The question is at which pressure the density of Au (fcc) reaches 19.114 g/cm³, within 0.040 g/cm³. I answered it with calculations using r2SCAN in the unnamed plane-wave code. Runs were only possible at 0, 2, 4 and 8 GPa, so the answer is limited to those points.

A first run at 2 GPa yields 18.892 g/cm³.

The value so far is too low. Since pressure raises the density, the next setting to try is 4 GPa, which gave 19.114 g/cm³. That is within tolerance of the target, so the search stops here.